The question: which of 11 crystals of three elements has a Young's modulus of 74.06 GPa, within 9.00 GPa? We calculate the Young's modulus with PBEsol in VASP 6.6.1, one candidate at a time. From earlier calculations we already know the volume per atom of each candidate:

```
candidate  structure  volume per atom (Å³)
In4TeS3           Pm                25.244
AlGa3Sb4         R3m                28.781
Mg3GaN         Pm-3m                15.436
FeSeS       P2_12_12                14.511
ScPb3S4        Pm-3m                23.828
TaRhRu2       P4/mmm                14.283
Cd2SeS            Cm                26.483
YVAl6           I4mm                16.734
MgAgP         P4/nmm                17.265
Sc3C2I         P-3m1                16.506
K4CdAs2         R-3m                37.516
```

We can use a trend from earlier results. For crystals of three elements, the Young's modulus is mostly lower where the volume per atom is larger. First up is Cd2SeS, with a Young's modulus of 43.40 GPa. Since the result is below the target, we pick ScPb3S4, with a smaller volume per atom of 23.828 Å³. Result: 73.04 GPa. This is the crystal we were looking for, found after two runs.